# SnSiO4 (Cmmm): finding the right biaxial strain in the (001) plane for a target mean nearest-neighbour distance

Here's the question. At what biaxial strain in the (001) plane does the mean nearest-neighbour distance of SnSiO4 (Cmmm) reach 1.8646 Å, within 0.0010 Å? We answer it with CHGNet 0.3.0 calculations in the chgnet package. We can't pick any setting we like. We can run at 0, +1, +2 and +3 %, and only there.

Start with 0 %. It comes out at 1.8497 Å. The last value was too low. We know stretching a crystal usually moves its atoms apart. That tells us the side to search. +2 % is next, and it gives 1.8653 Å. This one is within the tolerance. So we are finished. It took two runs.